The question here is at which pressure the volume per atom of Cs2LiLaCl6 (Fm-3m) reaches 31.04 Å³, within 0.30 Å³. I answered it with PBE calculations in Quantum ESPRESSO 7.5. I should say that runs are possible at 0, 1, 2, 3 and 4 GPa and at nothing in between.

Starting at 0 GPa, the result was 31.91 Å³. Up to now the value is too high. It is known that pressure lowers the volume per atom. Following that, the search moves on to 2 GPa, where the result is 29.25 Å³. A straight line through the last two runs reaches the target at about 0.7 GPa. The nearest setting available is 1 GPa, which gave 30.40 Å³. The two neighbouring settings 0 GPa and 1 GPa give results on either side of 31.04 Å³, and neither is within the tolerance. The better of them is 1 GPa, with 30.40 Å³. A straight line between the two results meets the target at about 0.6 GPa, which falls between the available settings.